Search over pressure for a target lattice parameter a in SiC (R3m)

The target is a lattice parameter a of 3.070 Å ± 0.001 Å for SiC (R3m). The pressure is varied, and each setting is evaluated with non-SCC DFTB in DFTB+. No settings other than 0, 1.5, 3 and 6 GPa are accessible in the calculations.

An initial calculation at 0 GPa resulted in 3.098 Å.

It is known that pressure usually shortens the lattice parameters. Because the current value is too high, 3 GPa was chosen next, and it yielded 3.083 Å.

A straight line through the last two runs reaches the target at about 5.6 GPa. The nearest available setting, 6 GPa, gave 3.070 Å.

With this result inside the tolerance, the search was concluded after three runs.